Using rev-vdW-DF2 in VASP, we go through 10 sheets that contain vanadium one at a time, looking for a net spin moment per atom of 0.19 μB within 0.03 μB. The table lists the density of states near the Fermi level of each candidate, as known from earlier calculations.

```
candidate          form  DOS within 0.2 eV of the Fermi level (states/eV per atom)
VCl3           2 layers                                                       0.97
HfVTe2S2       2 layers                                                       0.63
VClO           2 layers                                                       0.78
HfVSe4     single layer                                                       0.46
VFe2Se4    single layer                                                       0.65
HfVTe4         2 layers                                                       0.53
VSnSe4         2 layers                                                       0.44
VFeBr6         2 layers                                                       1.47
VSnSe2S2       2 layers                                                       0.45
VS2            4 layers                                                       0.52
```

For sheets that contain vanadium, earlier results suggest a simple rule: a higher density of states near the Fermi level mostly means a larger net spin moment per atom. We follow it here.

We begin with VCl3, which gives 0.50 μB.

Above the target, so we choose HfVTe2S2, whose density of states near the Fermi level of 0.63 states/eV per atom is lower, and obtain 0.20 μB.

This is the crystal we were looking for, found after two runs.